Finding the pressure at which WGeO5 (I4mm) reaches a target band gap

Using HSE06@PBE in GPAW, we search for the pressure at which the band gap of WGeO5 (I4mm) equals 3.65 eV within 0.01 eV. Before these calculations, all structures were relaxed with PBE. The available runs cover 0, 2, 4 and 8 GPa, and no other settings.

Our first run is at 0 GPa. The result is 3.63 eV. With 4 GPa, the next run gives 3.68 eV. This is the only direction left, because the first run used the last setting at one end of the range and its value was too low. From a straight line through the last two points, the target should lie near 1.6 GPa. The closest setting we can use is 2 GPa, and there the result is 3.66 eV. This is within the tolerance, so the search ends here.